A target pressure of 16.7 GPa, with a tolerance of 2.0 GPa, is set for V (fcc). The required volume per atom is located by calculations with BLYP in VASP 6.6.1. Runs are possible only at the following settings: 12.606, 13.179, 15.471 and 16.043 Å³.

The search is started at 12.606 Å³, where 26.8 GPa is obtained. Because a smaller volume means a higher pressure, and the value so far is too high, the search was moved to 15.471 Å³. A value of -10.5 GPa was found. The last two runs, joined by a straight line, point to about 13.38 Å³. The nearest setting that can be used is 13.179 Å³, where 16.2 GPa is found. With this, 16.7 GPa is reached within the tolerance, and no further setting is tried.